We look for a density of 7.01 g/cm³, to within 0.20 g/cm³, among 8 crystals of space group C2/m, calculating the candidates one by one with PBE in the unnamed code. The table below lists the known mean atomic mass of each candidate.

| candidate | mean atomic mass (u) |
|---|---|
| Al3BP4 | 27 |
| Ge4Bi2O | 103 |
| Zr3S2 | 68 |
| GeSn2N2 | 68 |
| Si3GeO8 | 24 |
| K | 39 |
| Zr2NbTe4 | 112 |
| Sc2GeTe4 | 96 |

Among crystals of space group C2/m, a higher mean atomic mass has mostly gone together with a higher density in earlier results. This helps us decide which candidate to try.

The first candidate is K, and its density comes out as 0.88 g/cm³.

Since this falls short, the next candidate should have a higher mean atomic mass. We take Zr2NbTe4, with 112 u, and get 7.06 g/cm³.

The value agrees with the target within the tolerance, and the search is complete after two runs.